### Target density of ZnO (P4_2/mnm) reached through the share of Zn replaced by Mg

The share of Zn replaced by Mg at which the density of ZnO (P4_2/mnm) reaches 3.9 g/cm³, within 0.1 g/cm³, is sought by calculations with PW91 in SIESTA. Calculations are available for 0, 25, 50, 75 and 100 % only.

Starting at 75 %, a value of 3.3 g/cm³ is obtained. Too low a value is obtained, so a second run is made at 100 % to establish the direction. The result is 2.6 g/cm³. A linear estimate from the last two runs places the target at about 54 %, so the nearest available setting, 50 %, is used. It gives 3.9 g/cm³. This result lies within the tolerance, so no further runs are made.